For Al5Ni2Cu2Ir (Cm), the density should come to 6.634 g/cm³, within 0.020 g/cm³, and the task is to find the biaxial strain in the (001) plane that does this. Calculations are made with PBE in VASP. For reference, the settings that can be run are -2, -1, 0, +1 and +2 %. Values in between cannot be computed directly.

Starting at -1 %, the calculation gives 6.899 g/cm³.

So far the result is too high. It is known that stretching a crystal usually lowers its density. That points to 0 % as the next setting, and it gives 6.809 g/cm³.

Linearly, the last two runs point to about +1.9 %. The run at +2 %, as close as the settings allow, gives 6.629 g/cm³.

The target of 6.634 g/cm³ is now met within the tolerance, so the search ends after three runs.